### Biaxial strain in the (100) plane needed to reach a target volume per atom in Nb2O5 (C2/m)

The task is to find the biaxial strain in the (100) plane at which Nb2O5 (C2/m) has a volume per atom of 13.692 Å³, to within 0.020 Å³. The calculations use r2SCAN+rVV10 in the unnamed code. Calculations are available only at the following settings: -1.5, -0.75, 0, +0.75 and +1.5 %.

The search starts at 0 %, and the value there is 13.924 Å³. Because stretching a crystal usually gives it more volume, a result that is too high tells us which side to search on. The next run uses −0.75 % and gives 13.811 Å³. A linear estimate from the last two results puts the target near −1.54 %. We run the closest available setting, −1.5 %, and obtain 13.697 Å³. The value is within the tolerance, which completes the search after three runs.